# Finding the biaxial strain in the (001) plane at which Mn2Cd2Te3Se (Cm) reaches a chosen mean nearest-neighbour distance

This part asks at which biaxial strain in the (001) plane the mean nearest-neighbour distance of Mn2Cd2Te3Se (Cm) comes to 2.638 Å, with a tolerance of 0.002 Å. To answer this, calculations were run with PBEsol in GPAW. Calculations can only be carried out at the following settings: 0, +1.5, +3 and +4.5 %.

The first run, at 0 %, gives 2.627 Å.

The current result is too low. From physics it is known that stretching a crystal usually moves its atoms apart. Following this, the next run used +1.5 % and gave 2.637 Å. This result is close enough to the target of 2.638 Å, and the search stops after two runs.